This search examines 11 crystals that contain titanium for a formation energy of −0.4881 eV/atom, with a tolerance of 0.1000 eV/atom. Each candidate is calculated individually with PBE, using VASP.

The candidates and their mean nearest-neighbour distance, as known from earlier calculations, are given in the table below.

```
candidate,structure,mean nearest-neighbour distance (Å)
ZrHf2TiO8,P2/m,2.0463
Ti4Co3Ni5Sn4,P-43m,2.6259
LaTi2BiO6,R32,2.1043
TiRh4W,F-43m,2.6751
TiTaAl2,P2/m,2.8378
Ti2NbAl8,Cm,2.7318
TiSe2,P4_2/nmc,2.5749
HfTiNb2N4,P2/m,2.1814
HfTi2Ta2Si5,R3m,2.5696
SrTiO3,Imma,2.1062
SrTi2PbO6,P4mm,2.0280
```

In earlier results for crystals that contain titanium, the crystals with a larger mean nearest-neighbour distance mostly also have a higher formation energy. The search makes use of this.

LaTi2BiO6 is calculated first. Its formation energy is −2.6333 eV/atom. The value is below the target. A larger mean nearest-neighbour distance is therefore sought, and Ti4Co3Ni5Sn4 (2.6259 Å) is calculated next, giving −0.3839 eV/atom. A linear estimate from the last two results places the target near a mean nearest-neighbour distance of 2.6017 Å. The nearest remaining candidate is TiSe2, with 2.5749 Å, which yields −0.7567 eV/atom. No untried candidate has a mean nearest-neighbour distance between 2.5749 Å and 2.6259 Å, which is the range indicated by the results so far and by the rule guiding the search. The search is therefore closed after three runs. The closest result was −0.3839 eV/atom, for Ti4Co3Ni5Sn4.